A target volume per atom among crystals that contain cadmium

Target: a volume per atom of 21.62 Å³, with a tolerance of 0.70 Å³, from a pool of 14 crystals that contain cadmium. We calculate candidates one by one with LDA in CP2K 2026.2. This table gives the known mean atomic mass for every candidate.

| candidate | structure | mean atomic mass (u) |
|---|---|---|
| CdGeH2O4 | Pm | 31.4 |
| CdBiS2Cl | Pnma | 84.2 |
| Cd2SnPb2Te5 | R3m | 139.6 |
| Zn3CdHgS5 | R3m | 66.9 |
| Zn2CdS3 | Cmc2_1 | 56.6 |
| Cd4TeSe2S | Pmmm | 95.9 |
| Cd2SeS | P4/nmm | 84.0 |
| MgCdSe2 | R-3m | 73.7 |
| GaCd2AgS4 | I-42m | 66.3 |
| CdGe2I6 | P-3m1 | 113.2 |
| ZnCdSn2O4 | Imm2 | 59.9 |
| CdSiN2 | Pna2_1 | 42.1 |
| MgZn2CdO4 | C2 | 41.4 |
| CdS | P6_3mc | 72.2 |

We can use what is known for crystals that contain cadmium. In earlier results, those with a higher mean atomic mass mostly had a larger volume per atom, so that is how we pick.

The first calculation, for MgZn2CdO4, gives a volume per atom of 13.11 Å³. Below the target, so a higher mean atomic mass is next: MgCdSe2 with 73.7 u. Result: 21.15 Å³. The search stops with this crystal, since it is the one we were looking for.